We search for the biaxial strain in its plane at which the minimum direct gap of GaTlS2 (single layer) reaches 2.104 eV within 0.010 eV, computing each run with HSE06@PBE in GPAW 26.7.0. The structures come from a prior relaxation with PBEsol. The setup permits runs at -1, 0, +1 and +2 %. No intermediate or further settings enter the calculation.

We begin with a run at +2 %. It gives 1.973 eV. The value from the first run is too low. That run used an extreme setting, so the search moves to the one side left open and tries 0 %. The result is 2.079 eV. The last step goes the right way but not far enough, so we continue to -1 %. It gives 2.131 eV. The target of 2.104 eV lies between the results for the neighbouring settings -1 % and 0 %, but neither result falls within the tolerance. The closest is 0 % with 2.079 eV. A straight line between the two results reaches the target at about -0.5 %.

We collect every run from the steps above in the following table, in the order of execution.

\begin{tabular}{lr}
\hline
strain (\%) & minimum direct gap (eV) \\
\hline
2 & 1.973 \\
0 & 2.079 \\
-1 & 2.131 \\
\hline
\end{tabular}